Which of 10 crystals of space group F-43m has a formation energy of −0.38 eV/atom, within 0.09 eV/atom? We calculate the formation energy one candidate at a time with WC in SIESTA 5.4.2.

We already have the mean nearest-neighbour distance of every candidate from earlier calculations. The table shows them.

```
candidate   mean nearest-neighbour distance (Å)
InNi4Bi                                   2.614
Ni2CuSn                                   2.558
BaSrTiSnO6                                2.147
BaNaRePbO6                                2.122
TaMnAlCo                                  2.554
Ni2AuSn                                   2.672
GaInSb2                                   2.721
NbMnAlCo                                  2.556
Ni2AgSn                                   2.659
CaSO4                                     1.609
```

Among crystals of space group F-43m, mean nearest-neighbour distance and formation energy mostly rise together: a larger mean nearest-neighbour distance tends to mean a higher formation energy. This guides our choice.

The search begins with CaSO4. The result is −2.04 eV/atom. Below target. BaNaRePbO6 has a larger mean nearest-neighbour distance, 2.122 Å, and gives −2.00 eV/atom. The value is below the target. We move to a larger mean nearest-neighbour distance and try InNi4Bi (2.614 Å), which gives 0.18 eV/atom. A line through the last two points suggests a mean nearest-neighbour distance of roughly 2.488 Å. Among those left, TaMnAlCo is closest at 2.554 Å and gives −0.40 eV/atom. This crystal is the one we were looking for.